Among 11 crystals that contain indium, we look for one with a formation energy within 0.0900 eV/atom of -2.4826 eV/atom. Calculations with SevenNet-0 in SevenNet are run for one candidate at a time. Earlier calculations give the volume per atom of each candidate, as listed in the table below.

| candidate | volume per atom (Å³) |
|---|---|
| AlGaInP3 (P3m1) | 22.608 |
| GaInCdO4 (R3m) | 13.298 |
| ScInSi2O7 (C2) | 12.145 |
| Al2Ga3InAs6 (P3m1) | 24.648 |
| YInN2 (Imm2) | 13.970 |
| Ga3InSb2P2 (R3m) | 26.668 |
| In6IrSn2O8 (Fm-3m) | 16.678 |
| GaInSbAs (Pm) | 29.856 |
| GaInTeSe (Fmmm) | 29.523 |
| AlInSbAs (P3m1) | 29.911 |
| AlGa3In2P6 (P3m1) | 22.593 |

In crystals that contain indium, as earlier results show, the formation energy is mostly higher where the volume per atom is larger. This points to which candidate to take.

The first candidate is In6IrSn2O8, with a formation energy of -1.2777 eV/atom.

This is too high, so the next candidate should have a smaller volume per atom: ScInSi2O7, with 12.145 Å³. It gives -2.7434 eV/atom.

The linear estimate from the last two results is a volume per atom of about 12.952 Å³. Of the crystals left, GaInCdO4, at 13.298 Å³, is nearest, and it gives -1.5308 eV/atom.

To summarize the outcome: the wanted crystal should have a volume per atom between 12.145 Å³ and 13.298 Å³, judging by the results and by the rule used throughout. None of the untried candidates lies there, so the search stops without a match. For reference, the closest value is -2.7434 eV/atom, found for ScInSi2O7.